# Work function among films with (100) faces

Out of 9 films with (100) faces, which one has a work function of 5.478 eV (within 0.050 eV)? To find out, we calculated the work function for the candidates one after the other, using PBE in VASP 6.6.1. Earlier calculations give us the mean nearest-neighbour distance of each candidate, listed in the following table.

| candidate | crystal structure | film | mean nearest-neighbour distance (Å) |
|---|---|---|---|
| ScCuP2(100) | P4/nmm | 7.2 Å | 2.3778 |
| TiGe2(100) | Fddd | 5.1 Å | 2.4469 |
| TiIrO4(100) | I-4m2 | 7.7 Å | 1.9066 |
| LaAlNiSb(100) | Pmn2_1 | 6.3 Å | 2.6561 |
| TiVO4(100) | P-42_1m | 6.9 Å | 1.8360 |
| CoNiMoSi6(100) | I4mm | 7.3 Å | 2.3442 |
| V2SeO3(100) | – | 9 Å, Se at the surface | 1.9460 |
| Ti2O3(100) | Pnma | 11.8 Å | 2.0023 |
| W3Mo2(100) | C2/m | 6.5 Å | 2.6187 |

Our choice was guided by earlier results for films with (100) faces, where those with a larger mean nearest-neighbour distance mostly have a smaller work function. First we calculated W3Mo2(100): 4.368 eV. This is lower than we want, so we went to Ti2O3(100), whose mean nearest-neighbour distance of 2.0023 Å is smaller. We get 4.555 eV. Since this is too low, the next candidate should have a smaller mean nearest-neighbour distance. We chose TiVO4(100) (1.8360 Å) and got 5.453 eV. This matches 5.478 eV within the tolerance, so the search is over.